Calculations with PBE in CP2K 2026.2 are used to find at which thickness of a film with (101) faces the surface energy of MoGe2 (I4/mmm) equals 1.59 J/m², within 0.01 J/m². Calculations are available only at 6.2, 9.3, 12.4 and 15.5 Å.

The search begins at 9.3 Å, which gives 1.51 J/m².

As the value falls short of the target and the direction is not yet known, the next run is at 6.2 Å. It gives 1.59 J/m².

Since the value is now within the tolerance, no further runs are needed. The search took two runs in all.